## Finding the biaxial strain in the (110) plane that gives HfN (rock salt) a chosen density

We look for the biaxial strain in the (110) plane at which the density of HfN (rock salt) reaches 13.28 g/cm³, within 0.03 g/cm³, using PBE in VASP. Any run has to use one of -1.2, 0, +1.2 and +2.4 %.

First, at 0 %: 13.71 g/cm³.

So far the result is too high. Given that stretching a crystal usually lowers its density, +1.2 % is the natural next step, and it gives 13.50 g/cm³.

The linear estimate from the last two runs is about +2.5 %. At +2.4 %, the nearest setting available, the result is 13.30 g/cm³.

This lies within the tolerance of the target, so the search ends after three runs.